Which strain along [001] under uniaxial stress gives SiC (zinc blende) a band gap of 2.123 eV, within 0.010 eV? We answer this with HSE06@PBE calculations in GPAW 26.7.0. The structures come from an earlier relaxation with PBE. Here the calculation accepts only a few settings, namely -1.5, -1, -0.5 and 0 %.

At 0 %, our first run yields 2.280 eV. Our first choice is the setting at one end of the range, and the result is too high. Only one side is left to search. We continue with -0.5 %, which gives 2.196 eV. If we draw a straight line through the last two results, it hits the target near -0.93 %. At -1 %, the nearest setting, we obtain 2.129 eV. With this value inside the tolerance, the search is complete after three runs.